A wanted mean nearest-neighbour distance for LaIn3 (Cu3Au type), reached by changing the thickness of a film with (111) faces

At which thickness of a film with (111) faces does the mean nearest-neighbour distance of LaIn3 (Cu3Au type) come to 3.3129 Å? The tolerance is 0.0050 Å. Runs are done with PBE in Quantum ESPRESSO. The available settings are 5.5, 8.3, 11.1 and 13.9 Å. No others can be run.

First setting 11.1 Å. The value comes out as 3.2997 Å. Below target. With one point the trend is unknown, so 13.9 Å is tried next. Result: 3.3129 Å. This is close enough. The search is complete after two runs.